The question is which thickness of a film with (10-10) faces brings the mean nearest-neighbour distance of NiAs (NiAs type) to 2.4168 Å within 0.0020 Å. It is answered by runs with MACE-MPA-0 in MACE 0.3.16. The available settings are limited to 6.2, 9.4, 12.5 and 15.6 Å.

The first run, at 15.6 Å, gives 2.4270 Å. At the extreme setting of the first run, the value is too high. This leaves settings on one side only. The search moves to 9.4 Å. It gives 2.4075 Å. The target lies between the results at 9.4 Å and 15.6 Å. So the next run is at 12.5 Å, between them. It gives 2.4181 Å. This meets the target of 2.4168 Å. The search took three runs.